**The lattice parameter a of PdSe2 (CdI2 type) and the share of Se replaced by S needed to reach a given value**

The question for PdSe2 (CdI2 type) is this: at which share of Se replaced by S does its lattice parameter a come to 3.6522 Å, within 0.0100 Å? Calculations with r2SCAN+D3(BJ) in the unnamed code will tell us. We should keep in mind that runs are possible only at 0, 12.5, 50, 87.5 and 100 %.

The first run, at 12.5 %, gives 3.7238 Å. Since the result is too high and one point does not reveal the direction, we try 87.5 % next and obtain 3.5790 Å. A linear estimate from the last two runs places the target near 50 %. The nearest setting we can use is 50 %, and there the calculation gives 3.6541 Å. That falls within the tolerance, so no further runs are needed, and the search is complete after three runs.

It is helpful to see the whole sequence at once, so the table below gives each run described above in the order in which it was carried out.

```
share replaced (%)	a (Å)
12.5	3.7238
87.5	3.5790
50	3.6541
```